Our question: at what biaxial strain in the (0001) plane does the in-plane stress of LaCuO2 (R-3m) reach -3.381 GPa, within 0.400 GPa? We answer it with rev-vdW-DF2 calculations in CP2K. Keep in mind that we cannot pick any setting we like. Runs exist for -2.4, -1.2, +1.2 and +2.4 % and nothing else.

Our starting point is -2.4 %. There the value is -4.197 GPa. Physics tells us that more stretching needs more tensile stress. The value is too low, so we step to -1.2 %. The result is -2.086 GPa. No setting reaches the target. The target of -3.381 GPa lies between the results for -2.4 % and -1.2 %, which are neighbours, but neither is within the tolerance. The closest is -2.4 %, with -4.197 GPa. A straight line between the two results reaches the target at about -1.9 %.